Using WC in SIESTA, candidates among 11 elemental crystals are calculated one by one until one has a bulk modulus within 10.00 GPa of 285.20 GPa. The volume per atom of each candidate is known from earlier calculations:

| candidate | volume per atom (Å³) |
|---|---|
| Ti (fcc) | 16.74 |
| As (Pm-3m) | 20.34 |
| W (bcc) | 15.82 |
| Na (bcc) | 36.43 |
| Pb (fcc) | 30.83 |
| C (diamond) | 5.74 |
| Ge (Pm-3m) | 19.59 |
| Pd (P6_3/mmc) | 14.65 |
| Rh (fcc) | 13.65 |
| Ge (diamond) | 23.50 |
| Na (I4/mmm) | 36.36 |

To choose the next candidate, use the trend seen earlier for elemental crystals: those with a larger volume per atom mostly have a lower bulk modulus. Candidate one, Ge (Pm-3m), has a bulk modulus of 72.84 GPa. Too low. Next is C, chosen for its smaller volume per atom of 5.74 Å³, and it gives 436.45 GPa. From the last two results, a linear estimate points to a volume per atom of about 11.50 Å³. Of the remaining crystals, Rh, at 13.65 Å³, is nearest. It gives 290.99 GPa. Since this result meets the target within the tolerance, this crystal is the answer.